Which of 10 crystals that contain indium has a formation energy of −2.0814 eV/atom, within 0.0600 eV/atom? I calculate the formation energy candidate by candidate with SevenNet-0 in SevenNet.

From earlier calculations I already have the volume per atom for every candidate:

| candidate | structure | volume per atom (Å³) |
|---|---|---|
| YSc2In2N5 | R3m | 12.74 |
| In4Ni6AuPd | Pmm2 | 16.65 |
| Y2In | P6_3/mmc | 28.65 |
| MgGaInO4 | R3m | 12.05 |
| HfNbIn2Si2 | P-3m1 | 19.00 |
| GaInBAs3 | P3m1 | 21.79 |
| Ga2InN3 | P3m1 | 13.13 |
| GaIn2AsP2 | P3m1 | 25.58 |
| ScInN2 | P-4m2 | 15.30 |
| InBiO3 | C2/m | 15.41 |

For crystals that contain indium, earlier results show the volume per atom and the formation energy mostly rising together: a larger volume per atom, a higher formation energy. I choose the candidates with this in mind.

I begin with YSc2In2N5 and obtain a formation energy of −1.0094 eV/atom.

With the result above the target, I go to a smaller volume per atom and calculate MgGaInO4 (12.05 Å³). It gives −2.0425 eV/atom.

With this crystal the target is met, and I end the search after two runs.